I looked for a crystal among 9 crystals that contain lutetium with a volume per atom of 19.11 Å³, give or take 0.30 Å³. Each candidate was calculated in turn with LAK in VASP.

This table gives the mean atomic mass of each candidate, known before the search.

<table>
<tr><th>candidate</th><th>mean atomic mass (u)</th></tr>
<tr><td>LuTaO4 (P2/c)</td><td>69.99</td></tr>
<tr><td>LuNbO4 (P-4m2)</td><td>55.31</td></tr>
<tr><td>LuTaO4 (P-4m2)</td><td>69.99</td></tr>
<tr><td>LaLuAl2O6 (R32)</td><td>46.38</td></tr>
<tr><td>LuIr (CsCl type)</td><td>183.59</td></tr>
<tr><td>LuYF6 (P2/m)</td><td>47.23</td></tr>
<tr><td>LuGa3 (Cu3Au type)</td><td>96.03</td></tr>
<tr><td>LaLuAl2O6 (Imm2)</td><td>46.38</td></tr>
<tr><td>LuYAl2O6 (R32)</td><td>41.38</td></tr>
</table>

I chose the next candidate using a trend from earlier results for crystals that contain lutetium: where the mean atomic mass is higher, the volume per atom is mostly larger as well.

For LuTaO4 (P2/c), the first one I calculated, the volume per atom is 12.24 Å³. Since the result is below the target, I picked LuIr, with a higher mean atomic mass of 183.59 u. Its result is 19.23 Å³. That matches the target of 19.11 Å³ within the tolerance, so this crystal is the one, found after two runs.